Target surface energy among films that contain aluminium

Which of 9 films that contain aluminium has a surface energy of 2.489 J/m², to within 0.020 J/m²? Calculations with EAM in LAMMPS 22 Jul 2025, one candidate at a time, answer this. The mean nearest-neighbour distance of each candidate is already known from earlier calculations and is listed below.

```
candidate,crystal structure,film,mean nearest-neighbour distance (Å)
TiAl2(001),I4_1/amd,12.1 Å,2.82
AlCu3(010),P2_1/m,4.0 Å,2.51
AlMo3(010),Immm,8.8 Å,2.72
Al3Cu(010),C2/m,9.8 Å,2.70
Al2CuAg2(001),C2/m,13.9 Å,2.76
Al2Cu3(001),C2/m,4.3 Å,2.48
Al5CoNi4(110),P4/m,18.3 Å,2.44
Al3Ni(11-20),R-3m,4.2 Å,2.57
AlAg(100),P2/m,3.7 Å,2.77
```

Previous results for films that contain aluminium point to a trend: a larger mean nearest-neighbour distance mostly comes with a lower surface energy. The search follows this trend.

A first calculation, for Al3Ni(11-20), yields a surface energy of 1.370 J/m². The result is too low. Choosing a smaller mean nearest-neighbour distance, we take Al5CoNi4(110), whose mean nearest-neighbour distance is 2.44 Å, and get 2.486 J/m². With 2.486 J/m², Al5CoNi4(110) meets the target of 2.489 J/m², after two runs in total.